# Which of the crystals that contain tantalum has the wanted mean nearest-neighbour distance?

The task is to find, among 10 crystals that contain tantalum, a crystal whose mean nearest-neighbour distance is 2.80 Å to within 0.02 Å. I run r2SCAN+SOC calculations in the unnamed plane-wave code for one candidate after another. I do not need to calculate the mean atomic mass. It is known for all candidates and listed here.

```
candidate    structure  mean atomic mass (u)
TiTa2Si6          C222                    64
Ta3WMo2         P4/mmm                   153
Ta2VCN2             Pm                    75
TaRu              Cmmm                   141
ZrTa3Si2          Fmm2                   115
Ta4Al3          P6/mmm                   115
Ti2TaPd3Ge3       Amm2                    90
TaW              Fd-3m                   182
HfTaMoC3          Imm2                    82
TaNb5            F-43m                   108
```

Earlier results on crystals that contain tantalum link a higher mean atomic mass to a larger mean nearest-neighbour distance in most cases, and I rely on that when picking candidates. The first candidate is Ta4Al3. Its mean nearest-neighbour distance comes out as 2.64 Å. Since the value is too low, I choose a crystal with a higher mean atomic mass, namely TaRu at 141 u. Its result is 2.70 Å. That is too low, so I turn to a crystal with a higher mean atomic mass: Ta3WMo2, whose mean atomic mass is 153 u. It gives 2.78 Å. So this is the crystal the search was after, and I stop here.